We sought the biaxial strain in the (100) plane at which the density of WMo (Pmmm) reaches 14.893 g/cm³, within 0.040 g/cm³, using MACE-MPA-0 calculations in MACE. Runs can be carried out only at -4.5, -3, -1.5 and 0 %, with no intermediate settings.

Starting at 0 %, we obtain 14.656 g/cm³. So far the value is too low. It is known that stretching a crystal usually lowers its density, and the search therefore continues with -1.5 %, for which we obtain 14.918 g/cm³. This agrees with the target of 14.893 g/cm³ within the tolerance, and the search therefore ends here.